## Finding a crystal with a given electron affinity among films that contain arsenic

The question was which of 14 films that contain arsenic has an electron affinity of 4.272 eV, within 0.100 eV. The electron affinity was calculated with r2SCAN in the unnamed code, for one candidate at a time.

From earlier calculations, the following values of mean nearest-neighbour distance are available for the candidates:

```
candidate          crystal structure    film  mean nearest-neighbour distance (Å)
Al5SbAs3P(11-20)                 R3m   6.1 Å                               2.4307
Ga4BSb2As3(11-20)                R3m   6.0 Å                               2.3913
Al3As2P(11-20)                  P3m1   8.0 Å                               2.3811
CsCd4As3(11-20)                 R-3m   4.5 Å                               2.7308
GaInBiAs(11-20)                  R3m  11.0 Å                               2.5647
Al4GaAsP4(11-20)                 R3m   5.8 Å                               2.3460
Al2GaAsP2(010)                  Imm2   5.9 Å                               2.3629
Cs6InAs3(010)                 P2_1/m  12.9 Å                               3.2061
Ba2CdAs2(100)                 Cmc2_1   6.8 Å                               2.8613
In2BAs3(100)                    Imm2   3.9 Å                               2.2089
CdPbAsP(010)                      Cc   4.3 Å                               2.5494
GaAs(10-10)                 wurtzite  10.5 Å                               2.4144
Al2GaAs2P(11-20)                P3m1   5.9 Å                               2.3871
AlAs(10-10)                 wurtzite  10.4 Å                               2.4138
```

For films that contain arsenic, a larger mean nearest-neighbour distance has been found in earlier results to go mostly with a smaller electron affinity. The choice was guided by this.

1. The first calculation was done for Al5SbAs3P(11-20) and gave an electron affinity of 4.954 eV.
2. To bring the result down, CdPbAsP(010) was taken next, as its mean nearest-neighbour distance of 2.5494 Å is larger. It gave 4.341 eV.

This agrees with the target of 4.272 eV within the tolerance, and the search was concluded with this crystal. In total, two runs were made.